Finding the strain along [001] under uniaxial stress that gives Nb3Sb (Pm-3n) the required uniaxial stress

To find the strain along [001] under uniaxial stress that gives Nb3Sb (Pm-3n) a uniaxial stress of -1.63 GPa (within 0.30 GPa), we ran a series of PET-OMat-S calculations in UPET. Keep in mind that the calculations are available at -2, -1, +1 and +2 % and at no other settings.

Run 1 is at +2 % and yields 2.95 GPa. At this point the result is too high. It is known that more stretching needs more tensile stress. Following that, the next run uses -1 %, and the value there is -1.52 GPa. This is acceptably close to the target of -1.63 GPa, so the search is complete.